I wanted to find out which of 8 crystals of space group Pmm2 had a band gap of 0.8 eV, within 0.1 eV. The candidates were calculated one at a time with RPBE+D3 in GPAW. For the geometry, structures that had previously been relaxed with PBE were used.

Before the search began, the mean atomic mass of each candidate was known. It is given below.

| candidate | mean atomic mass (u) |
|---|---|
| ZnHgTeSe | 118.1 |
| MgHgTeSe | 107.9 |
| Al3InAs2P2 | 50.9 |
| Al3BAs2P2 | 37.9 |
| Al3GaAs2P2 | 45.3 |
| CdHgTeSe | 129.9 |
| Ga3InSb4 | 101.4 |
| Al3InSb4 | 85.4 |

The choice was guided by earlier results for crystals of space group Pmm2, in which a higher mean atomic mass was mostly found together with a smaller band gap.

The first calculation was for MgHgTeSe, and the result was 0.6 eV. To bring the value up, a candidate with a lower mean atomic mass was needed. The choice was Ga3InSb4, at 101.4 u, and its result was 0.0 eV. The result for Ga3InSb4 did not follow the rule of thumb and moved away from the target. Other factors besides the mean atomic mass must have played a part, and the search went on. Since the result was below the target, I moved to a lower mean atomic mass and took Al3InAs2P2 (50.9 u). This gave 1.3 eV. To bring the value down, a candidate with a higher mean atomic mass was needed. The choice was Al3InSb4, at 85.4 u, and its result was 0.8 eV. This was the crystal that was being looked for, so the search ended.